Which of the crystals that contain phosphorus has the wanted density of states near the Fermi level

One candidate at a time, r2SCAN+D3(BJ) runs in VASP look for a crystal among 10 crystals that contain phosphorus with a density of states near the Fermi level of 0.30 states/eV per atom, within 0.02 states/eV per atom. The structures were relaxed beforehand with PBE+D3(BJ), a different method.

The mean atomic mass of each candidate is already known:

```
candidate	mean atomic mass (u)
Al2B2PN3 (P3m1)	18.6
LiDyPCl (R3m)	59.0
MgCuPCl (R3m)	38.6
Al2GaPN4 (Pmm2)	26.3
GaB3P2N2 (Cm)	24.0
GaAlP2 (P-3m1)	39.7
SnSb2P2I2 (R3m)	96.9
MgCuPI (R3m)	61.4
AuSbPI (Pmc2_1)	119.2
BPTe4 (I222)	92.0
```

Among crystals that contain phosphorus, those whose mean atomic mass is higher have mostly shown a higher density of states near the Fermi level in earlier results. The search uses this as a guide. First candidate: MgCuPI, with a density of states near the Fermi level of 0.50 states/eV per atom. This is too high. The next candidate should have a lower mean atomic mass. MgCuPCl, at 38.6 u, gives 0.26 states/eV per atom. Linear estimate: a mean atomic mass of about 42.4 u. Nearest remaining candidate GaAlP2 (39.7 u), result 0.29 states/eV per atom. This crystal fits the target, so the search stops here.